The aim is to find the share of Se replaced by S at which InSe (rock salt) has a maximum zone-centre vibration frequency of 137.97 cm⁻¹, within 3.00 cm⁻¹. Each run is a PET-MAD-S 1.6 calculation in UPET. The search is limited to the settings 0, 25, 50, 75 and 100 %, since runs are possible there and nowhere else.

The first setting is 25 %, and it gives 148.49 cm⁻¹. That is too high. One run does not show which way to go, so a second run is made at 0 %. It gives 139.59 cm⁻¹. This is within the tolerance, and the search ends after two runs.